Using PBEsol in VASP 6.6.1, we determine the biaxial strain in the (0001) plane at which CuPt (R-3m) attains a density of 15.46 g/cm³, to within 0.03 g/cm³. We compute this quantity only at 0, +1, +2 and +3 %.

The first run, at 0 %, gives 16.02 g/cm³. The value so far is too high. Since stretching a crystal usually lowers its density, the next run uses +1 %, which gives 15.83 g/cm³. A linear estimate from the last two runs puts the target near +2.9 %, so we run at +3 %, the closest available setting, and obtain 15.48 g/cm³. With this value inside the tolerance around the target of 15.46 g/cm³, the search concludes.

The runs appear below in the sequence in which we performed them.

```
strain (%)	density (g/cm³)
0	16.02
1	15.83
3	15.48
```